The question addressed is which strain along [001] under uniaxial stress gives AgCl (rock salt) a density of 5.518 g/cm³ to within 0.004 g/cm³. The answer comes from a series of PET-MAD-S 1.6 calculations in UPET 0.3.1. No runs can be made between the listed settings, which are -1.5, 0, +1.5 and +3 %.

At 0 %, the starting point, the result is 5.548 g/cm³.

The latest result is too high. The next setting is taken from the side indicated by the fact that stretching a crystal usually lowers its density, so the search proceeds to +3 %, where the value is 5.484 g/cm³.

A straight line through the last two runs reaches the target at about +1.4 %. The nearest available setting is +1.5 %, which gives 5.517 g/cm³.

This meets the target within the allowed tolerance, and the search ends with three runs in total.